**Finding the pressure that gives LuVO4 (I4_1/amd) a chosen mean nearest-neighbour distance**

The aim is a mean nearest-neighbour distance of 1.7762 Å for LuVO4 (I4_1/amd), within 0.0010 Å, and the setting to vary is the pressure. Each run is a PET-OMAD-S calculation in UPET. My calculations are limited to the following settings: 0, 3, 6 and 9 GPa.

The first run, at 0 GPa, gives 1.7982 Å. So far the result is too high, and I know that pressure usually brings the atoms closer together. That points me to 3 GPa. It gives 1.7856 Å. From a straight line through the two latest points I estimate about 5.2 GPa. So I run at 6 GPa, the nearest setting available, and find 1.7768 Å. That is within the tolerance, so I stop here.